Which of 10 films with (100) faces has a work function of 4.15 eV, within 0.07 eV? Candidates are calculated one by one with LDA in SIESTA 5.4.2. Earlier calculations give the mean nearest-neighbour distance of each candidate:

```
candidate,crystal structure,film,mean nearest-neighbour distance (Å)
Ag3Sn(100),Pmmn,4.8 Å,2.888
RuO2(100),–,"9 Å, O at the surface",1.905
NiGe(100),Pnma,10.6 Å,2.331
NiSi(100),–,"10 Å, Si at the surface",2.254
Ca4SbPO(100),I4mm,11.3 Å,2.504
TiNiSi2(100),–,"8 Å, Ti at the surface",2.365
Y3Au2(100),P4/mbm,12.1 Å,2.883
InNiAg(100),I4mm,4.7 Å,2.579
OsSb2(100),Pnnm,11.9 Å,2.585
Nb2WMo2(100),C2/m,13.0 Å,2.647
```

For films with (100) faces, a larger mean nearest-neighbour distance has mostly come with a smaller work function in earlier results, and the choice uses this. A first run on NiGe(100) returns a work function of 4.72 eV. Above target, so Ca4SbPO(100) is chosen for its larger mean nearest-neighbour distance of 2.504 Å. It yields 2.64 eV. Joining the last two results by a straight line points to a mean nearest-neighbour distance of roughly 2.378 Å. TiNiSi2(100) lies nearest with 2.365 Å and yields 4.38 eV. The search ends without a match. Judging by the results so far and the rule behind the search, the wanted crystal should have a mean nearest-neighbour distance between 2.365 Å and 2.504 Å. None of the untried candidates falls in that range. The closest result was that of TiNiSi2(100), at 4.38 eV.